This memo records a search for the strain along [010] under uniaxial stress at which KHf2BiO6 (Pmm2) has a minimum direct gap of 3.829 eV, within 0.010 eV, using r2SCAN in GPAW. The accessible settings are limited to -3, -1.5, 0, +1.5 and +3 %.

Starting at −1.5 %, the calculation gives 3.964 eV.

With the value too high and no direction yet known, the next setting is +1.5 %. Result: 3.834 eV.

The target of 3.829 eV is met within tolerance, and the search stops here.